**Finding the pressure that gives ZrO2 (fluorite) the wanted volume per atom**

To find out which pressure brought the volume per atom of ZrO2 (fluorite) to 10.99 Å³ (within 0.03 Å³), I did a series of calculations in VASP 6.6.1 with PBE. The calculations could only be run at 0, 3, 6 and 9 GPa.

My first run was at 0 GPa. It gave 11.17 Å³. The result so far was too high, and pressure lowers the volume per atom. That pointed to 6 GPa as the next setting, which gave 10.91 Å³. Drawing a straight line through the last two results put the target at roughly 4.2 GPa, so I ran the closest available setting, 3 GPa. It gave 11.04 Å³. I stopped once it was clear that no setting would work. 3 GPa and 6 GPa are neighbours, and their results enclosed 10.99 Å³, but neither came within the tolerance. A straight line through the two results crosses the target at about 4.2 GPa. The closest actual result was 11.04 Å³, for 3 GPa.